We want the pressure that brings the maximum zone-centre phonon frequency without LO shift of LiC (Immm) to 1904.84 cm⁻¹. A deviation of up to 1.00 cm⁻¹ is accepted. The runs use PBEsol, in GPAW 26.7.0. Only a fixed set of settings is allowed: 0, 2, 4 and 8 GPa.

We start at 0 GPa. The result is 1888.23 cm⁻¹. Starting at an extreme setting gave a value that was too low. Only one direction is now open. The next run uses 4 GPa and returns 1904.42 cm⁻¹. The target is met, so the search finishes.